# Matching a wanted formation energy within crystals of four elements

The goal is a crystal with a formation energy of -2.8938 eV/atom. A deviation of up to 0.1000 eV/atom is accepted. There are 12 crystals of four elements to choose from. We calculate them one by one with PBE in VASP 6.6.1. Earlier calculations give the mean nearest-neighbour distance of each candidate. The table lists these values.

```
candidate    structure  mean nearest-neighbour distance (Å)
CaZrAu2Sn2         R3m                                2.818
Sc2AlInN4         C2/m                                2.176
In4As2PN           R3m                                2.467
Zr2NbCN2         P-3m1                                2.273
HfVWC3            P3m1                                2.172
Sr2Ag2PbAs       P-6m2                                2.952
Hf3Rh3SiGe2        P-6                                2.577
ZrHfNb2O8         P422                                2.015
TiTlPSe5          C2/m                                2.409
YTaN2F2          P-4m2                                2.102
GaInAg2Te4        Aem2                                2.726
LuYV2O8            I-4                                1.839
```

In earlier results for crystals of four elements, the mean nearest-neighbour distance and the formation energy mostly rise together. A larger mean nearest-neighbour distance thus points to a higher formation energy. This guides the choice. Sc2AlInN4 is calculated first. It gives -1.0767 eV/atom. The value exceeds the target. A smaller mean nearest-neighbour distance is called for. ZrHfNb2O8 has 2.015 Å and gives -2.9066 eV/atom. The crystal matches the target within the tolerance. The search ends.